This search looks for the pressure that gives NbNiSi (half-Heusler) a maximum zone-centre phonon frequency without LO shift of 309.48 cm⁻¹, to within 1.00 cm⁻¹. Each run is a PET-OMAD-S calculation in UPET. The possible settings are 0, 1.5, 3, 4.5 and 6 GPa. Values between them were not calculated.

The first run is made at 0 GPa. The result is 299.82 cm⁻¹.

A result that is too low at an extreme setting leaves settings on one side only. The search therefore continued with 1.5 GPa. This run gave 305.07 cm⁻¹.

A straight line through the last two runs reaches the target at about 2.8 GPa. The nearest available setting is 3 GPa. It gives 310.13 cm⁻¹.

This is close enough to the target. The search took three runs in all.